## Selecting among crystals that contain zinc by band gap

To find a crystal among 13 crystals that contain zinc with a band gap of 0.713 eV to within 0.080 eV, sequential PBEsol+D3(BJ) calculations were carried out in VASP. Structural relaxation had been performed beforehand with PBEsol. For all candidates, the mean atomic mass was available beforehand and is listed below.

| candidate | structure | mean atomic mass (u) |
|---|---|---|
| ZnInSb | P4/nmm | 101 |
| ZnSnTe2 | R-3m | 110 |
| Zn2C | Pnnm | 48 |
| ZnSiN2 | R3m | 30 |
| Zn5Se2S3 | C2 | 58 |
| ZnSiN2 | P3m1 | 30 |
| Zn5TeSeS3 | P1 | 63 |
| Mg3Zn2O5 | Immm | 28 |
| ZnS | R3m | 49 |
| Zn5Ga | P-6m2 | 66 |
| LiZnSb | P4/nmm | 65 |
| MgZnSe2 | R3m | 62 |
| NaZnSb | P4/nmm | 70 |

For crystals that contain zinc, earlier results indicated that the band gap was mostly smaller when the mean atomic mass was higher. The choice of candidates followed this trend. The search started with ZnSnTe2 and obtained 0.000 eV. Since the value fell short of the target, the next candidate was chosen with a lower mean atomic mass. The calculation for ZnInSb (101 u) yielded 0.000 eV. The value lay below the target, and the search moved to a lower mean atomic mass. The candidate Zn5Ga, with a mean atomic mass of 66 u, gave 0.000 eV. The result fell short of the target, so a candidate with a lower mean atomic mass was calculated next. For Zn2C, with 48 u, the result was 0.000 eV. This result was too low, so a crystal with a lower mean atomic mass was taken next: Mg3Zn2O5, with 28 u, gave 2.219 eV. Since the value exceeded the target, the next candidate was chosen with a higher mean atomic mass. The calculation for ZnSiN2 (R3m) (30 u) yielded 0.699 eV. The result met the target of 0.713 eV within the tolerance, and this crystal was taken as the one sought.